Among 16 crystals that contain niobium, we searched for one with a mean nearest-neighbour distance of 2.884 Å to within 0.030 Å. Each candidate was calculated in turn with RPBE as implemented in VASP 6.6.1. For all candidates, the mean atomic mass is known in advance, as listed below.

```
candidate                 mean atomic mass (u)
HfNbN2 (P-6m2)                              75
TaNb (Cmmm)                                137
Nb4Ru2CN (P-3m1)                            75
Ba2YNbO6 (Fm-3m)                            55
NbGe2Sb (R3m)                               90
Cs2TaNbS6 (Fm-3m)                           73
TaNbN2 (Pmm2)                               75
NbB2 (P6/mmm)                               38
Ta3NbC2 (P3m1)                             110
TaNbC2 (P-6m2)                              74
NbO2 (P4_2/mnm)                             42
NbN (I4_1md)                                53
KNbO3 (cubic perovskite)                    36
TaNbN2 (Pmma)                               75
HfNb3 (P-6m2)                              114
TaNbC (P3m1)                                95
```

Earlier results for crystals that contain niobium show that those with a higher mean atomic mass mostly have a larger mean nearest-neighbour distance. This trend guides the choice of candidates.

1. NbN was calculated first and gave a mean nearest-neighbour distance of 2.234 Å.
2. Since the value was below the target, we chose a crystal with a higher mean atomic mass. The choice was Ta3NbC2, at 110 u, which gave 2.206 Å.
3. The value for Ta3NbC2 moved away from the target, which the rule of thumb did not predict. Other factors besides the mean atomic mass are involved. Since the value was below the target, we chose a crystal with a higher mean atomic mass. The choice was TaNb, at 137 u, which gave 2.886 Å.

The target was reached with TaNb, at 2.886 Å.